The aim is to determine at which biaxial strain in the (001) plane the in-plane stress of CoNiB (Ima2) reaches -3.475 GPa, within 0.600 GPa. This is addressed with calculations at the PET-OMat-S level in UPET 0.3.1. Calculations are available only at -1.6, -0.8, +0.8 and +1.6 %.

A first calculation at -1.6 % yields -6.326 GPa.

More stretching needs more tensile stress, as is known. As the value so far is too low, the search continues with -0.8 %, which produces -3.103 GPa. With this result inside the tolerance, the search is complete after two runs.